The search covers 15 crystals that contain cadmium, of which one with a maximum zone-centre phonon frequency without LO shift of 813.66 cm⁻¹, to within 20.00 cm⁻¹, is required. Each candidate is calculated individually with PET-MAD-S 1.6 in UPET 0.3.1. The mean nearest-neighbour distance of each candidate is known from earlier calculations and is listed below.

```
candidate           mean nearest-neighbour distance (Å)
CdCuPF (P-6m2)                                   2.2572
LiAlCd2Se4 (I-42m)                               2.4840
BaLaCd4 (F-43m)                                  3.2374
Cd4SeS3 (Pmm2)                                   2.5580
MgCdTe2 (P-4m2)                                  2.8058
Cd4TeSe2S (Cm)                                   2.6270
LiCdPd2 (Heusler)                                2.7199
MgCdSe2 (P3m1)                                   2.5983
MgCdSn2O6 (R3)                                   2.0652
BeCdF4 (Cmmm)                                    1.8062
MgCd2HgSe4 (Cm)                                  2.6170
CdPbSe2 (R3m)                                    2.7270
CdHg2Te2S (P3m1)                                 2.7058
CdTe (zinc blende)                               2.8384
CdPb5Te6 (C2/m)                                  3.1952
```

Previous results for crystals that contain cadmium indicate that the maximum zone-centre phonon frequency without LO shift is mostly lower where the mean nearest-neighbour distance is larger. This relation informs the selection. The first candidate is CdPbSe2, for which the maximum zone-centre phonon frequency without LO shift comes out as 174.87 cm⁻¹. Since the value falls short of the target, the next candidate should have a smaller mean nearest-neighbour distance. The choice falls on BeCdF4 (1.8062 Å), which gives 815.00 cm⁻¹. This crystal is therefore the one sought, and the search ends.